### Determination of the pressure that sets the mean nearest-neighbour distance of MgZnO2 (P3m1)

Target: a mean nearest-neighbour distance of 1.910 Å for MgZnO2 (P3m1), within 0.003 Å. Variable: pressure. Method: r2SCAN in the unnamed code. For this search, runs are limited to 0, 5, 10 and 15 GPa.

Starting point: 0 GPa, with a result of 1.971 Å. The current value is too high. Since pressure usually brings the atoms closer together, the next run moves to 5 GPa, which gives 1.948 Å. Fitting a straight line to the last two results puts the target near 13.3 GPa. The run is made at 15 GPa, the nearest available setting, and gives 1.911 Å. The value is within the tolerance. The search ends.

The table below lists all runs described above in the order in which they were carried out.

| pressure (GPa) | mean nearest-neighbour distance (Å) |
|---|---|
| 0 | 1.971 |
| 5 | 1.948 |
| 15 | 1.911 |